# Finding the strain along [111] under uniaxial stress at which ZnS (zinc blende) reaches a wanted maximum zone-centre phonon frequency without LO shift

Using VASP 6.6.1 with PBEsol, we search for the strain along [111] under uniaxial stress at which the maximum zone-centre phonon frequency without LO shift of ZnS (zinc blende) equals 280.79 cm⁻¹, allowing 0.50 cm⁻¹. Runs can be performed at -2, -1, 0, +1 and +2 %, but not at any intermediate setting.

Our first run is at −2 % and gives 286.94 cm⁻¹.
Starting from an extreme setting, the first result came out too high. This leaves the settings on one side only, and the next run, with 0 %, yields 280.47 cm⁻¹.
That result meets the target of 280.79 cm⁻¹ within the tolerance, and we stop after two runs.